Target: a pressure of −0.5 GPa for InPd (CsCl type), within 0.1 GPa. Setting: biaxial strain in the plane normal to [001]. Method: PBEsol in the unnamed code. Runs can be done only at -2.5, -2, -1.5, -1, +1, +1.5, +2, +2.5 and +3 %, and at no other settings.

The search opens with a run at +2.5 %. The result is −1.5 GPa.

+1 % comes next, because the value is too low and stretching a crystal lowers the pressure in it. This run gives −0.6 GPa. This result is within tolerance, and the search is done.